The aim here is to find the strain along [001] under uniaxial stress at which ZrHf3O8 (Amm2) has a mean nearest-neighbour distance of 2.060 Å, within 0.001 Å. The mean nearest-neighbour distance was calculated with MACE-MPA-0 in MACE 0.3.16. Runs could be performed only at -2, -1, 0, +1 and +2 %.

The search begins at 0 %, with a result of 2.064 Å.

This lies above the target. To learn in which direction the value changes, a second run was made at +2 %, giving 2.056 Å.

The linear estimate based on the last two runs is about +1.0 %. At +1 %, the nearest setting available, the result is 2.060 Å.

This is within the tolerance, so the search is complete.